## A target degree of spin polarisation near the Fermi level among crystals of space group P4/mmm that contain nickel

Among 8 crystals of space group P4/mmm that contain nickel, which one has a degree of spin polarisation near the Fermi level of 34.41 %, within 2.00 %? We calculate the degree of spin polarisation near the Fermi level one candidate at a time with LDA in Quantum ESPRESSO 7.5. All crystal structures had been relaxed with PBE before these calculations were run. For every candidate the mean atomic mass is already known, and here it is:

| candidate | mean atomic mass (u) |
|---|---|
| FeNiPt2 | 126 |
| MnFeNi2 | 57 |
| MnFeNi6 | 58 |
| MnAl2Ni | 42 |
| MnNi6Pt | 75 |
| NiPt | 127 |
| FeNiIr2 | 125 |
| Fe3Ni2 | 57 |

Earlier results for crystals of space group P4/mmm that contain nickel show that a higher mean atomic mass mostly goes with a higher degree of spin polarisation near the Fermi level, and we use that to pick the next candidate. The first candidate is FeNiPt2, with a degree of spin polarisation near the Fermi level of 54.29 %. We're above the target, so we pick MnNi6Pt, whose mean atomic mass of 75 u is lower. That gives 42.14 %. A straight line through the last two results puts the target at a mean atomic mass of about 43 u. Among the candidates left, MnAl2Ni comes nearest with 42 u, and it gives 25.46 %. The linear estimate from the last two results is a mean atomic mass of about 60 u. Of those left, MnFeNi6 is nearest, with 58 u, and it comes out at 35.80 %. So this is the crystal we were looking for.